### Worked example: the pressure at which B2AsN (P-4m2) reaches a given lattice parameter c

The task is to find the pressure at which B2AsN (P-4m2) has a lattice parameter c of 4.2707 Å, within 0.0020 Å. Each trial is a PBEsol calculation in CP2K. Only the settings 0, 2, 4 and 8 GPa can be computed. Intermediate values are not available.

The opening run is made at 2 GPa, and it returns 4.2779 Å. Our value is too high at this stage. Since pressure usually shortens the lattice parameters, the next setting to try is 8 GPa, and it gives 4.2435 Å. Drawing a straight line through the two most recent results, we expect the target near 3.3 GPa. We therefore run at 4 GPa, the closest setting to hand, and obtain 4.2660 Å. The target of 4.2707 Å lies between the results for 2 GPa and 4 GPa, which are neighbouring settings, but neither result is within the tolerance. The closer of the two is 4 GPa, with 4.2660 Å. A straight line between the two results reaches the target at about 3.2 GPa.